We want the thickness of a film with (11-20) faces that brings the work function of TaN (WC type) to 4.281 eV, with a tolerance of 0.020 eV. To find it, we run calculations with r2SCAN+SOC in the unnamed plane-wave code at several settings. Keep in mind that the geometries come from an earlier relaxation with PBE. For this exercise, a calculation can be done at 4.4, 7.4, 10.3 and 13.3 Å, but not in between or beyond these values.

Run one is at 7.4 Å and yields 4.575 eV. Too high so far. To see which way the value moves, we make a second run at 4.4 Å, which gives 4.269 eV. That is close enough to the target of 4.281 eV, and we can stop.